# Determination of the strain along [100] under uniaxial stress that gives HfTi3Si2Ge2 (Pm) a specified volume per atom

The search concerns HfTi3Si2Ge2 (Pm) and asks which strain along [100] under uniaxial stress brings its volume per atom to 15.74 Å³, within 0.02 Å³. The answer is obtained from PBEsol calculations in VASP. Calculations are available only at -2, -1, 0, +1 and +2 %.

A first calculation at 0 % yields 15.64 Å³. Because stretching a crystal usually gives it more volume, a value that is too low points to +1 % as the next setting. This run gives 15.73 Å³. This lies within the tolerance, and no further runs are required.